Question: at which biaxial strain in the (010) plane does CsCdI2Cl (Pmmm) reach an in-plane stress of -0.322 GPa, to within 0.040 GPa? The answer comes from PET-MAD-S 1.6 calculations run in UPET. The available runs cover -1, -0.5, +0.5 and +1 %, and nothing in between or beyond.

We start at +1 %, which gives 0.389 GPa. The value so far is too high. Since more stretching needs more tensile stress, the next setting to try is -0.5 %, which gives -0.195 GPa. Drawing a straight line through the last two results puts the target near -0.83 %. The nearest setting we can use is -1 %, with a result of -0.412 GPa. Neither -1 % nor -0.5 % gives a result within the tolerance, although the target of -0.322 GPa lies between them and no setting sits in between. The best available is -1 %, which gives -0.412 GPa. Drawing a straight line between the two results, the target would be reached at roughly -0.79 %.